Calculations with VASP, using r2SCAN, are performed candidate by candidate in order to find which of 12 crystals of four elements has a minimum direct gap of 0.883 eV, within 0.100 eV. From earlier work, the mean nearest-neighbour distance is available for each of the candidates, and is collected in the following table.

| candidate | mean nearest-neighbour distance (Å) |
|---|---|
| Ba2TaGaO6 (Fm-3m) | 2.176 |
| CaHf2PbO6 (I-42m) | 2.165 |
| Y4MgZnS8 (F-43m) | 2.523 |
| Rb2Cu2TeSe (P4mm) | 2.912 |
| ZrHf2SnSe8 (I-42m) | 2.617 |
| MgHgGe2As4 (I-4) | 2.490 |
| CsRbPtCl6 (F-43m) | 2.617 |
| AlGaIn6Se8 (Amm2) | 2.615 |
| ScAl2In3N6 (C2) | 2.143 |
| In2SiGeO7 (Cm) | 1.757 |
| Pb4TeSeS2 (I-4m2) | 2.986 |
| ScAl3Ga4N8 (Pm) | 1.921 |

The choice is guided by earlier results for crystals of four elements, in which the minimum direct gap is mostly smaller where the mean nearest-neighbour distance is larger.

The first candidate is ZrHf2SnSe8, whose minimum direct gap comes out at 1.066 eV.

Being too high, the result points towards a larger mean nearest-neighbour distance. The choice falls on Rb2Cu2TeSe (2.912 Å), which gives 0.844 eV.

This crystal therefore meets the requirement, and the search is complete.